To find the biaxial strain in the (001) plane at which ThO2 (fluorite) had a density of 9.915 g/cm³, within 0.030 g/cm³, a series of PBEsol calculations was run in VASP 6.6.1. Only the settings -2, -1, 0, +1 and +2 % were available for the runs.

The first value obtained, at +1 %, was 10.058 g/cm³.

The value so far was too high. Since stretching a crystal usually lowers its density, the next run used +2 %, which gave 9.921 g/cm³.

Since this fell within the tolerance, the search stopped after two runs.